# Strain along [010] under uniaxial stress as a route to a target density in MgZnSiO4 (Imma)

Calculations with rigid-ion Morse in LAMMPS serve to find the strain along [010] under uniaxial stress that brings the density of MgZnSiO4 (Imma) to 4.58 g/cm³, to within 0.01 g/cm³. Calculations are available only at -2.4, -1.2, 0, +1.2 and +2.4 %, so the answer must be chosen from these settings.

Starting at 0 % gives 4.53 g/cm³.

Because stretching a crystal usually lowers its density, a value that is too low calls for a move to -1.2 %. That setting gives 4.55 g/cm³.

The last two points, joined by a straight line, meet the target at roughly -3.0 %. The closest available setting is -2.4 %, with a result of 4.58 g/cm³.

The result is within the tolerance, which ends the search after three runs.